### Tuning the band gap of Si3Ge2SnN8 (Pm) by biaxial strain in the (001) plane

At which biaxial strain in the (001) plane does the band gap of Si3Ge2SnN8 (Pm) reach 2.557 eV, within 0.030 eV? We answer this with PBE calculations in SIESTA 5.4.2. Structural relaxation was done beforehand, with PBEsol. We can only run the calculations at 0, +1.2, +2.4 and +3.6 %.

Run one is at 0 %. It gives 2.706 eV.

The value from the first run, made at the extreme setting, is too high. With only one direction left, we take +1.2 % next. The result is 2.561 eV.

That result is close enough to the target of 2.557 eV, and we stop after two runs.